This search looks for the strain along [11-20] under uniaxial stress that gives Ga2InN3 (P-3m1) a volume per atom of 10.893 Å³, within 0.010 Å³. Each run is a calculation with PBE in VASP. Runs were possible at a fixed set of values, namely -2, -1, 0, +1 and +2 %.

A first run at 0 % returns 10.845 Å³. So far the value is too low. Physics tells us that stretching a crystal usually gives it more volume. That points the search toward +1 %. The run there gives 10.898 Å³. It lies within the tolerance of the target. No further run is needed. Interpolation between the runs suggests that +0.91 % would give exactly 10.893 Å³.